Target: an electronic permittivity of 13.626 (tolerance 0.005) for WN2 (P-6m2), adjusted through the strain along [1-100] under uniaxial stress. Method: PBEsol, the unnamed code. The computed settings are restricted to -1, 0, +1 and +2 %.

The first run, at 0 %, gives 13.644. The value is too high. To determine the direction of change, a second run at −1 % was made, which gives 13.627. The deviation from the target of 13.626 is within the tolerance, and the search ends after two runs.